The biaxial strain in the (0001) plane is sought at which the minimum direct gap of AlGa2P3 (P3m1) comes to 1.43 eV, within 0.03 eV. The minimum direct gap is calculated with PBEsol in VASP 6.6.1. Runs can be made only at -1, 0, +1 and +2 %.

First run, at 0 %: 1.88 eV.

Since the value is too high and one run cannot show the direction, the next run is at -1 %. It gives 1.98 eV.

Since the last step went the wrong way, the next run is on the other side, at +2 %. Result: 1.44 eV.

The result lies within the tolerance around the target 1.43 eV. The search stops after three runs.